Si2Ge3Sn (I-4m2): finding the strain along [001] under uniaxial stress that gives the wanted uniaxial stress

This report tracks a search: we vary the strain along [001] under uniaxial stress for Si2Ge3Sn (I-4m2) until its uniaxial stress reaches −0.896 GPa within 0.090 GPa, calculating with PBEsol in VASP. At present the workflow accepts just the settings -1, -0.5, +0.5 and +1 %.

At +1 %, the first calculation yields 0.876 GPa. The result so far is too high. Since more stretching needs more tensile stress, the search moves to −0.5 %, which gives −0.475 GPa. Drawing a straight line through the last two results, we expect the target at about −0.97 %. The closest setting we can use is −1 %, which gives −0.906 GPa. That meets the tolerance, and the search for −0.896 GPa ends here.